To find out which strain along [11-20] under uniaxial stress gives InP (wurtzite) a volume per atom of 25.289 Å³, within 0.010 Å³, we carry out a series of PBEsol calculations in the unnamed code. Calculations are available only at the following settings: -2.4, -1.6, -0.8 and 0 %.

At 0 %, the first run gives 25.377 Å³.

With the result too high, we can rely on a simple physical fact: stretching a crystal usually gives it more volume. The setting that this suggests next is -0.8 %, and it gives 25.285 Å³. With that, the target is met within the tolerance, and the search ends.